**Finding the biaxial strain in the (001) plane that gives OsO2 (rutile) the wanted maximum zone-centre phonon frequency without LO shift**

At what biaxial strain in the (001) plane does the maximum zone-centre phonon frequency without LO shift of OsO2 (rutile) come to 687 cm⁻¹, within 5 cm⁻¹? This is settled by calculations with VASP using PBEsol. Only the settings 0, +1, +2 and +3 % are accessible to the calculations, which restricts the comparison to these points.

The search begins at +3 %, where the result is 648 cm⁻¹.

A value that is too low at the very end of the range leaves only the settings on one side to be tried, and the search accordingly moved to +1 %, where the result was 714 cm⁻¹.

A linear estimate based on the two latest runs gives roughly +1.8 %, and the calculation at the closest available setting, +2 %, returns 684 cm⁻¹.

The result is therefore close enough to the target, and the search concluded after three runs.